At which strain along [111] under uniaxial stress does the volume per atom of Nb3Au (Pm-3n) reach 17.157 Å³, within 0.005 Å³? We answer this with PBEsol calculations in VASP 6.6.1. Keep in mind that runs exist for -3, -2, -1 and 0 % only.

The first run, at 0 %, gives 17.265 Å³.

So far the value is too high. Since stretching a crystal usually gives it more volume, the next run uses -1 %, which gives 17.227 Å³.

From a straight line through the last two points, the target should lie near -2.8 %. The closest setting we can use is -3 %, and there the result is 17.155 Å³.

The result is within the tolerance, and the search is finished after three runs.